For LiCl (rock salt), the biaxial strain in the (110) plane is sought at which the minimum direct gap equals 6.0 eV within a tolerance of 0.1 eV. The calculations use PBE+D4 in CP2K. At settings other than 0, +1.5, +3 and +4.5 %, no runs could be done.

At 0 %, the first calculation yields 6.4 eV. At the outermost setting the first result exceeds the target. The remaining candidates all lie on one side of it, so +1.5 % follows, with the result 6.2 eV. By a linear estimate based on the last two runs, the target lies at about +3.0 %. The next run is therefore at +3 %, with the result 6.0 eV. This result is close enough to the target of 6.0 eV, so the search stops here, after three runs in total.